Calculations with VASP at the r2SCAN level are applied to 12 crystals that contain silicon, one at a time, to find a crystal whose formation energy is −1.88 eV/atom within 0.06 eV/atom.

Earlier calculations provide the volume per atom for every candidate, as summarised below.

```
candidate           structure  volume per atom (Å³)
Ti3MoSi2Ge2              Pmm2                  15.4
SiPb2O4                I4/mmm                  13.0
SnGeSiC                   R3m                  18.6
IrSi                    P2_13                  13.3
HfRhSi                  P-62m                  15.6
Ni2PdSi6               I4/mmm                  14.0
SnSiO3       cubic perovskite                   9.9
HfCoNiSi2                Cccm                  13.2
ZrHfTi2Si8                 Pm                  15.4
Ti3NbSi8                 Amm2                  14.4
ThSi                 P6_3/mmc                  33.8
Zn4Si3GeN8                P-4                  10.5
```

Among crystals that contain silicon, earlier results indicate that a larger volume per atom mostly goes together with a higher formation energy, which served as a guide in selecting the next candidate.

Beginning with Ti3MoSi2Ge2, one obtains a formation energy of −0.37 eV/atom.

Because the last value is too high, SnSiO3 is chosen next for its smaller volume per atom of 9.9 Å³, yielding −1.88 eV/atom.

The crystal thus satisfies the requirement, and the search concluded after two runs.